Using VASP with rev-vdW-DF2, we looked for the strain along [1-100] under uniaxial stress at which HfS2 (CdI2 type) attains a density of 6.003 g/cm³, accepting results within 0.006 g/cm³. Runs are available at 0, +1, +2 and +3 % and at no other settings.

Beginning at +1 %, we find 6.078 g/cm³. The value so far is too high. Since stretching a crystal usually lowers its density, the next run moved to +3 %, which gave 6.002 g/cm³. This is within the tolerance of the target value, so the search ends here after two runs.